The aim here is to find the pressure at which WMoO6 (Pmm2) has a density of 5.92 g/cm³, to within 0.03 g/cm³. The runs were done with PET-MAD-S 1.6 in UPET 0.3.1. Bear in mind that we can only look at 0, 5, 10 and 20 GPa, since those are the settings for which runs can be done here.

A first calculation at 20 GPa yields 6.20 g/cm³.

The value so far is too high. Since pressure raises the density, the next setting to try is 10 GPa, which gives 5.94 g/cm³.

That is close enough to the target of 5.92 g/cm³, and the search ends.